The in-plane stress of CeO2 (fluorite) depends on the biaxial strain in the (001) plane. We look for the setting that gives 4.9 GPa, within 0.5 GPa. Each run uses SevenNet-l3i5 in SevenNet. The runs exist for -1.5, -0.75, +0.75 and +1.5 %, and for no other settings.

The search starts at +0.75 %, with a result of 2.6 GPa. Here more stretching needs more tensile stress. Our result is too low, so +1.5 % is the sensible next step. It yields 5.1 GPa. This is close enough. We end the search here. To hit 4.9 GPa exactly, the setting would be about +1.440 %, by interpolation between the runs.